Among 13 crystals of space group Amm2, one with a transverse speed of sound of 1.367 km/s, within 0.100 km/s, was sought. Candidates were calculated one after another with PET-OMat-S in UPET 0.3.1. Each candidate's mean nearest-neighbour distance, as obtained in earlier calculations, is given in the following table.

```
candidate,mean nearest-neighbour distance (Å)
NbWMoC3,2.2095
Zn3GaNi3Pb,2.5376
GaCuAg5Sn,2.8781
In3Ag5,2.9585
Al3NiCuPt,2.5489
Pd5PtSi3,2.4619
Pd5PtSi2Ge,2.4756
Co3Pd2RuSi3,2.3330
KHf2BiO6,2.1458
PdPt5SiGe2,2.4999
AlB3P4,2.0299
ZrNbCu2,2.6221
ZrNbAg2,2.7595
```

The search drew on earlier results for crystals of space group Amm2, in which a larger mean nearest-neighbour distance mostly coincided with a lower transverse speed of sound. The first candidate was Co3Pd2RuSi3, with a calculated transverse speed of sound of 3.018 km/s. Too high. A larger mean nearest-neighbour distance was sought, and ZrNbCu2, at 2.6221 Å, gave 1.424 km/s. It matched 1.367 km/s within the tolerance, which identified it as the crystal looked for. The search took two runs.